At which pressure does GePb3C2 (P3m1) have a volume per atom of 21.53 Å³, within 0.05 Å³? The calculations below, done with PBEsol in Quantum ESPRESSO, answer this. Runs are possible only at 0, 1, 2 and 3 GPa.

The first run, at 0 GPa, gives 21.87 Å³. The value so far is too high. Since pressure lowers the volume per atom, the next run was 2 GPa, which gave 21.22 Å³. The linear estimate from the last two runs is about 1.0 GPa. The closest setting available is 1 GPa, giving 21.53 Å³. The result is within the tolerance. The search is finished after three runs.

Here are the runs, in the order in which they were made:

| pressure (GPa) | volume per atom (Å³) |
|---|---|
| 0 | 21.87 |
| 2 | 21.22 |
| 1 | 21.53 |